Calculations with HSE06, run in VASP, were used to find the number of layers that brings the band gap of SnS2 (CdI2 type) to 2.285 eV, allowing a deviation of 0.010 eV. All structures were first relaxed with PBE+D3(BJ), and the properties were then calculated on those geometries. For this question the available runs cover 1, 2, 3 and 4 layers only.

Starting at 4 layers, the calculation gives 2.206 eV.

The opening run sat at the end of the available range and fell short of the target. Only one direction is left to try, so 3 layers follows, with a result of 2.282 eV.

This result lies within the tolerance, and the search ends.